## Identification of a crystal with a prescribed Fermi velocity among crystals of two elements

To identify which of 8 crystals of two elements reaches a Fermi velocity of 11.2 ×10⁵ m/s within 0.1 ×10⁵ m/s, the Fermi velocity is calculated candidate by candidate with PBEsol+D3(BJ) as implemented in Quantum ESPRESSO 7.5. The crystal structures had previously been relaxed with PBEsol.

For all candidates the mean atomic mass is available beforehand, as given below.

```
candidate             mean atomic mass (u)
In2Au (antifluorite)                   142
LiAu2 (CdI2 type)                      134
CuO (P4_2/mmc)                          40
LiIn2 (CdI2 type)                       79
Ag3Au (Cu3Au type)                     130
SnAs (rock salt)                        97
AuSn (NiAs type)                       158
LiCu2 (CdI2 type)                       45
```

For crystals of two elements, it is known from earlier results that the Fermi velocity is mostly higher where the mean atomic mass is higher. This relation served as a guide in the search.

1. Calculation of SnAs as the first candidate yields 14.3 ×10⁵ m/s.
2. The result lies above the target. Accordingly, LiCu2, whose mean atomic mass of 45 u is lower, is calculated next and gives 9.4 ×10⁵ m/s.
3. The value is too low, and LiIn2, having a higher mean atomic mass of 79 u, is therefore examined. It gives 9.6 ×10⁵ m/s.

After three runs, the search was concluded without a match. A mean atomic mass between 79 u and 97 u is indicated for the sought crystal by the guiding rule and the data collected, but no untried candidate lies within that range. The nearest result was that of LiIn2, 9.6 ×10⁵ m/s.